Share of Cd replaced by Hg as a means of setting the lattice parameter b of ZnCd2Te3 (Cc)

The question addressed here is what share of Cd replaced by Hg gives ZnCd2Te3 (Cc) a lattice parameter b of 13.4881 Å, within 0.0006 Å. It is answered by a sequence of PBEsol calculations in the unnamed plane-wave code. Calculations are available only at the following settings: 0, 25, 50, 75 and 100 %.

The first run, at 100 %, gives 13.5055 Å.

At the extreme setting used first, the value was too high. This leaves only the settings on one side to be tried. The run at 50 % gives 13.4879 Å.

The deviation from the target is within the tolerance, and the search stops here.

By interpolation between the results, the setting for exactly 13.4881 Å is estimated at about 50.6 %.